Candidates: 12 crystals that contain silicon. Target effective electron mass: 0.30 mₑ, within 0.03 mₑ. Method: r2SCAN in GPAW, one candidate at a time.

Earlier calculations supply the band gap for each candidate. The table below gives them.

```
candidate,structure,band gap (eV)
Si5GeN8,Cc,4.90
Si3SnO8,P3m1,3.96
SiGe5N8,F-43m,2.48
Ti5SiN8,F-43m,0.72
Hf3Si3N8,Imm2,1.91
Rb3SiH7,P4/mbm,3.24
TaAlSiGeO8,I-4m2,4.30
Si3SnO8,Fmm2,4.27
ZrSi2GeO8,Cm,4.41
TiSi2Ge4SnO16,Pmm2,2.19
Hf3Si5C8,P-4,0.81
Si22SnC,Amm2,0.53
```

Among crystals that contain silicon, a larger band gap mostly goes with a larger effective electron mass. Earlier results show this. The choice of candidate follows it.

First up: Si3SnO8 (P3m1), with a calculated effective electron mass of 0.80 mₑ.

The value lies above the target. A candidate with a smaller band gap is needed. Hf3Si3N8, at 1.91 eV, gives 0.57 mₑ.

The result is too high. Next is Si22SnC, with a smaller band gap (0.53 eV). It gives 0.27 mₑ.

This is the crystal sought. The search ends after three runs.